The aim is to find, among 11 crystals that contain silicon, one with a formation energy of -0.1517 eV/atom, within 0.0100 eV/atom. Candidates are calculated one by one with r2SCAN in VASP. The table lists the mean nearest-neighbour distance of each candidate, taken from earlier calculations.

```
candidate	mean nearest-neighbour distance (Å)
Hf2TiNbSi8 (Pmm2)	2.5292
HfNbSiC (R3m)	2.3502
Nb2SiC (Pmmn)	2.2466
TaWMoSi6 (Fmm2)	2.6175
Ni2PtSi4 (R-3m)	2.3393
La2SiGeO7 (Cm)	1.8109
HfSi2GeS8 (P3m1)	2.1386
CdAg2SiTe4 (Aem2)	2.6458
Ta2WMoSi8 (Cmm2)	2.6304
Ni2Ir5Si2Ge2 (P3m1)	2.4775
CoNi2PtSi4 (Pm)	2.2908
```

For crystals that contain silicon, earlier results link a larger mean nearest-neighbour distance to a higher formation energy in most cases, which helps pick the next candidate.

First: La2SiGeO7. Result: -3.1450 eV/atom.

The result falls short of the target, so a crystal with a larger mean nearest-neighbour distance follows. Ta2WMoSi8, with 2.6304 Å, gives -0.3684 eV/atom.

Below the target. CdAg2SiTe4 has a larger mean nearest-neighbour distance, 2.6458 Å, and gives -0.1471 eV/atom.

This crystal meets the target of -0.1517 eV/atom, and the search ends after three runs.